Which crystal should we pick? The candidates are 11 crystals of space group R32. The goal is a Young's modulus of 254 GPa, within 8 GPa. We compute the Young's modulus of each candidate separately, with SevenNet-l3i5+D3(BJ) in SevenNet 0.13.0. Before we start, here is the formation energy of each candidate, taken from earlier calculations.

```
candidate  formation energy (eV/atom)
Mg2SiCO6                      -2.3040
AlGaO3                        -2.4996
YInO3                         -2.5947
YGaO3                         -2.6440
CdSnO3                        -1.4691
AlInO3                        -2.2864
ScAlO3                        -3.2770
Sr2SiCO6                      -2.5214
ScIn3O6                       -2.1237
ZnCdC2O6                      -1.4197
GaInS3                        -0.6259
```

For crystals of space group R32, past results show a trend. When the formation energy is higher, the Young's modulus is mostly lower. We let this guide the search.

The first candidate is Sr2SiCO6. Its Young's modulus comes out at 58 GPa. With the result below the target, the search moved to ScAlO3, whose formation energy is lower at -3.2770 eV/atom, and obtained 258 GPa. So this is the crystal that matches the target of 254 GPa. The search ends.